Density as a selection criterion for crystals that contain chlorine

Calculations with PBEsol in VASP are carried out on 12 crystals that contain chlorine, one at a time, to find one with a density of 2.514 g/cm³, within 0.090 g/cm³. The table below gives the known mean atomic mass of every candidate.

| candidate | structure | mean atomic mass (u) |
|---|---|---|
| K4TaGaCl12 | R-3m | 46.25 |
| CsCuCl3 | P6_3/mmc | 60.56 |
| PbCl2 | rutile | 92.70 |
| CsNiCl3 | P6_3/mmc | 59.59 |
| Cu4I3Cl | Cm | 83.79 |
| LaCeCl6 | P-6 | 61.47 |
| Li2SnCl6 | Fm-3m | 38.37 |
| Y3ClO4 | P4/mmm | 45.77 |
| K3Br2Cl | P-6m2 | 52.09 |
| BaCaCl2F2 | R3m | 47.72 |
| CsPbCl3 | R3m | 89.29 |
| K2LaCuCl6 | Fm-3m | 49.34 |

For crystals that contain chlorine, previous results indicate that the density is mostly higher where the mean atomic mass is higher. The next candidate is chosen on this basis. For CsNiCl3, the first crystal considered, the calculation gives 3.888 g/cm³. The value lies above the target. The search therefore moves to Li2SnCl6, whose mean atomic mass of 38.37 u is lower, and obtains 2.541 g/cm³. The value agrees with the target of 2.514 g/cm³ within the tolerance, so this crystal is the one being looked for.